**Determination of the pressure yielding a specified mean nearest-neighbour distance for Ta2O5 (Cmmm)**

Calculations with r2SCAN in VASP were used to find the pressure at which Ta2O5 (Cmmm) attains a mean nearest-neighbour distance of 1.922 Å, within 0.001 Å. Results can be obtained at 0, 1.5, 3, 4.5 and 6 GPa, and at no other settings.

The first run, at 1.5 GPa, gave 1.932 Å.

The result up to this point was too high. This, together with the fact that pressure usually brings the atoms closer together, led to 3 GPa being calculated next, and 1.929 Å was obtained.

A straight line through the last two runs reaches the target at about 6.5 GPa. The nearest available setting, 6 GPa, gave 1.921 Å.

At 6 GPa, the result of 1.921 Å satisfies the target of 1.922 Å, so that three runs sufficed.